Among 12 crystals that contain barium, the aim is one with a formation energy of -0.944 eV/atom, within 0.100 eV/atom. Candidates are calculated one after another with r2SCAN in VASP 6.6.1.

Below is the mean nearest-neighbour distance of each candidate, taken from earlier calculations.

| candidate | structure | mean nearest-neighbour distance (Å) |
|---|---|---|
| BaSrGe | half-Heusler | 3.40 |
| BaHfAl2O6 | I-42m | 2.01 |
| BaSrTiNbO6 | Pmmm | 2.17 |
| BaH2 | rutile | 2.63 |
| BaHfTi2O7 | Imma | 2.02 |
| BaAlPb | P-6m2 | 3.08 |
| Ba4TiRuO8 | Cmmm | 2.20 |
| BaY2FeO6 | R-3 | 2.09 |
| BaSrHf2O6 | P4/mmm | 2.23 |
| Ba3P4 | Fdd2 | 2.65 |
| Ba2InSbO6 | Fm-3m | 2.20 |
| Ba3Nb2SnO9 | P-3m1 | 2.22 |

Earlier results for crystals that contain barium point to a rule that holds for most of them: a larger mean nearest-neighbour distance goes with a higher formation energy. The candidates were picked on that basis. The first candidate is Ba2InSbO6, with a formation energy of -2.462 eV/atom. Since the value is too low, the next choice is Ba3P4, whose mean nearest-neighbour distance is larger at 2.65 Å. The result is -1.167 eV/atom. The value is too low, so a larger mean nearest-neighbour distance is needed. BaAlPb, at 3.08 Å, gives -0.461 eV/atom. After three runs, I have stopped the search with nothing found. The results and the search rule put the mean nearest-neighbour distance of the wanted crystal between 2.65 Å and 3.08 Å, with -0.944 eV/atom as the aim, but no candidate left untried lies in that interval. The closest was Ba3P4, with -1.167 eV/atom.